Screening crystals of the CsCl type by linear thermal expansion coefficient at 300 K

We have 13 crystals of the CsCl type and want one whose linear thermal expansion coefficient at 300 K is 10.94 ×10⁻⁶/K, give or take 0.60 ×10⁻⁶/K. We calculate the linear thermal expansion coefficient at 300 K for one candidate after another with PET-OMAD-S in UPET.

From earlier calculations we already have the shear modulus of each candidate, and we put them in a table.

| candidate | shear modulus (GPa) |
|---|---|
| CaHg | 22.1 |
| LuPd | 34.6 |
| ScAl | 43.7 |
| YAl | 36.3 |
| ZnAu | 20.5 |
| CsCl | 10.5 |
| ScZn | 41.2 |
| CrW | 110.9 |
| SrHg | 18.4 |
| LuAu | 34.3 |
| InRh | 31.8 |
| GaRu | 89.6 |
| NbV | 13.9 |

Among crystals of the CsCl type, a higher shear modulus mostly goes with a smaller linear thermal expansion coefficient at 300 K, judging by earlier results. That guides our choice here. We start with CaHg, and its linear thermal expansion coefficient at 300 K comes out at 23.84 ×10⁻⁶/K. That is too high, so we pick a crystal with a higher shear modulus: ScAl, at 43.7 GPa, which gives 13.54 ×10⁻⁶/K. Since we're above the target, we try GaRu, with its higher shear modulus of 89.6 GPa. It gives 10.53 ×10⁻⁶/K. This crystal fits 10.94 ×10⁻⁶/K, and the search ends here after three runs.